The Young's modulus of crystals that contain nitrogen: a screening study

Calculations with PBEsol in the unnamed code are made one candidate at a time to find which of 15 crystals that contain nitrogen has a Young's modulus of 281.4 GPa, within 10.0 GPa.

Values of formation energy for all candidates are available from previous calculations:

| candidate | structure | formation energy (eV/atom) |
|---|---|---|
| Sc4InN5 | Immm | −1.593 |
| Ga3P2N | Cmc2_1 | −0.377 |
| YScInN3 | P3m1 | −1.209 |
| TiTa2N3 | Amm2 | −1.400 |
| Cr2N | P-31m | −0.537 |
| WMo7N8 | P-6m2 | −0.583 |
| Al4PN3 | P-43m | −0.963 |
| AlGa2N3 | Cmc2_1 | −0.880 |
| Al2Ga4P3N3 | C222 | −0.501 |
| ScZrN2 | R-3m | −2.045 |
| Hf3NbN4 | Pmmm | −1.710 |
| TiTaCN | P3m1 | −1.140 |
| TiWN | R3m | −0.827 |
| TiTaN2 | P-6m2 | −1.572 |
| Ti2NbMoN4 | Cmmm | −1.323 |

Earlier results for crystals that contain nitrogen show that a higher formation energy mostly comes with a lower Young's modulus. This trend guides the choice of candidates.

For Ga3P2N, the first candidate, the Young's modulus comes out as 159.5 GPa.

Since the value falls short of the target, a crystal with a lower formation energy is chosen next. This is TiWN, at −0.827 eV/atom, which gives 240.2 GPa.

Linear estimation from the last two results places the target near a formation energy of −1.057 eV/atom. The closest remaining candidate is TiTaCN, at −1.140 eV/atom, which gives 415.9 GPa.

Drawing a straight line through the two latest results gives a formation energy of roughly −0.900 eV/atom. Among the candidates left, AlGa2N3 (−0.880 eV/atom) is closest and gives 278.7 GPa.

This crystal therefore meets the criterion, and the search stops after four runs.